For Hf3Ti3Al2Ni (Amm2) we seek the share of Hf replaced by Zr that brings its density to 7.2 g/cm³, allowing a tolerance of 0.1 g/cm³. The calculations are run with SevenNet-0 in SevenNet. The calculations can be carried out only at the following settings: 0, 33.3, 66.7 and 100 %.

The opening run is made at 0 %, and it returns 8.1 g/cm³. The opening run, at an extreme setting, gave too high a value. That leaves settings on a single side. Next is 66.7 %, with a result of 6.2 g/cm³. From a linear estimate, about 32 % should hit the target. The closest available setting is 33.3 %, and its result is 7.2 g/cm³. That result is close enough to the target of 7.2 g/cm³, and the search ends after three runs.